The question is at which biaxial strain in the (100) plane the volume per atom of Cs2Rb2BrCl3 (P4mm) reaches 35.57 Å³, within 0.05 Å³. I answered it with PBE+D4 calculations in CP2K. Settings other than -0.8, 0, +0.8 and +1.6 % cannot be run.

Run one, at 0 %: 35.25 Å³. The value so far is too low. Since stretching a crystal usually gives it more volume, the next run was +1.6 %, which gave 35.95 Å³. A straight line through the last two runs reaches the target at about +0.73 %. The nearest available setting is +0.8 %, which gives 35.60 Å³. The result is within the tolerance. The search is finished after three runs.